Using PBEsol in GPAW 26.7.0, I searched for the biaxial strain in the (001) plane at which the calculated strain normal to the plane of FeB (Pnma) equals -1.231 % to within 0.100 %. Calculations can be carried out only at the following settings: -1.6, -0.8, +0.8 and +1.6 %.

I started the search at -0.8 %, which gave 0.659 %.

It is known that a crystal that is stretched in a plane usually gets thinner across it. As my value so far was too high, I moved to +0.8 %, where the calculation gave -0.611 %.

From a linear estimate through the last two points, the target should lie at roughly +1.58 %. I chose +1.6 % as the nearest available setting, which gave -1.183 %.

The result agrees with the target within the tolerance, and the search was complete after three runs.